### The ionisation energy of films with (001) faces that contain germanium: looking for a match

The task is to find, among 11 films with (001) faces that contain germanium, one whose ionisation energy equals 5.7 eV to within 0.1 eV. Candidates are calculated one after another with PBE, using GPAW.

Earlier calculations provide the band gap of each candidate, as listed below.

```
candidate       crystal structure                    film  band gap (eV)
SiGe4(001)                   C2/m        16.5 Å, H-capped          0.824
SiGeN2O(001)                 P2_1                   9.7 Å          2.447
Si3Ge2(001)                  C2/m        16.1 Å, H-capped          0.945
Ti2Ge3O10(001)                  –  7 Å, Ti at the surface          1.569
SiGeSn2(001)                 C2/m         7.5 Å, H-capped          0.748
MgGeO3(001)                  C2/m                  11.9 Å          2.435
SiGe(001)                    Pmma         5.6 Å, H-capped          1.875
Si2Ge(001)                   C2/m        10.1 Å, H-capped          1.271
Si2GeN4(001)               P2_1/m                  13.6 Å          1.461
Al4GeO8(001)                 C2/m                  22.9 Å          1.963
GeO2(001)                    C2/m                   6.4 Å          1.743
```

Among films with (001) faces that contain germanium, previous calculations indicate that a larger band gap usually goes with a higher ionisation energy. This trend informs which candidate to examine next.

The first candidate is Si3Ge2(001), whose ionisation energy comes out as 4.7 eV. Since the value is too low, the next candidate should have a larger band gap. GeO2(001), with 1.743 eV, gives 7.5 eV. The target should lie near a band gap of 1.230 eV, by a straight line through the last two results. Si2Ge(001) has 1.271 eV, the nearest value left. The calculation gives 4.9 eV. Linear estimation gives a band gap of about 1.416 eV for the target. Among the candidates left, Si2GeN4(001) lies nearest at 1.461 eV, and its result is 5.9 eV. The results gathered so far, read alongside the guiding rule, place the band gap of the sought crystal somewhere between 1.271 eV and 1.461 eV. No untested candidate sits within those bounds, and so the search ends here. The closest value came from Si2GeN4(001), with 5.9 eV.